# Finding the strain along [11-20] under uniaxial stress that gives Sc4InN5 (R-3m) the wanted minimum direct gap

Using LDA in Quantum ESPRESSO 7.5, we look for the strain along [11-20] under uniaxial stress at which the minimum direct gap of Sc4InN5 (R-3m) equals 1.227 eV to within 0.005 eV. Keep in mind that calculations are available only at -1, -0.5, 0, +0.5 and +1 %, so the answer has to be one of these settings.

A first run at 0 % gives 1.273 eV.

Since the result lies above the target and a single run shows no trend, we add a run at -1 %. It gives 1.182 eV.

Fitting a straight line to the last two results suggests -0.51 %. Rounding to the nearest available setting, we run -0.5 % and get 1.228 eV.

This is within the tolerance, so the search stops here.